**A target Young's modulus among crystals of space group R3m**

The goal is to find, among 12 crystals of space group R3m, one with a Young's modulus of 77.2 GPa to within 3.0 GPa. We compute the Young's modulus candidate by candidate, using EAM in LAMMPS 22 Jul 2025.

The table below lists the volume per atom of each candidate, known from earlier calculations.

| candidate | volume per atom (Å³) |
|---|---|
| Fe2Co3Ni2Pt | 11.6 |
| Fe2Co2Pt | 12.0 |
| FeCo2Pd2 | 12.9 |
| Al4NiCu2 | 14.7 |
| Co2Cu4Pt | 12.0 |
| FeNi2Pd | 12.2 |
| CoNi3Ag4 | 14.4 |
| Fe2Co2Pd | 12.3 |
| CoCuAg2 | 14.6 |
| AlCu2Ag | 14.6 |
| Co3Ni4Pd8Pt | 13.4 |
| Fe2Co2Ni | 11.3 |

Because earlier results for crystals of space group R3m show a larger volume per atom mostly paired with a lower Young's modulus, the volume per atom guides which candidate to try. The first candidate is AlCu2Ag, and it gives 86.4 GPa. The result exceeds the target, and the search turns to a larger volume per atom. The choice is Al4NiCu2, at 14.7 Å³, which yields 75.4 GPa. This is the crystal that meets 77.2 GPa, and we stop.